**Biaxial strain in the (001) plane required for a target mean nearest-neighbour distance in SrVBi2 (I4/mmm)**

This search determines the biaxial strain in the (001) plane that gives SrVBi2 (I4/mmm) a mean nearest-neighbour distance of 3.0772 Å within 0.0010 Å. Each run is a SevenNet-0 calculation in SevenNet. Only the following settings can be computed: -1.5, -1, -0.5 and 0 %.

The search begins at -1 %, which gives 3.0854 Å. The next run uses -1.5 % and gives 3.0772 Å. It was chosen because the value so far is too high and stretching a crystal usually moves its atoms apart. The result lies close enough to the target of 3.0772 Å, so no further run is needed.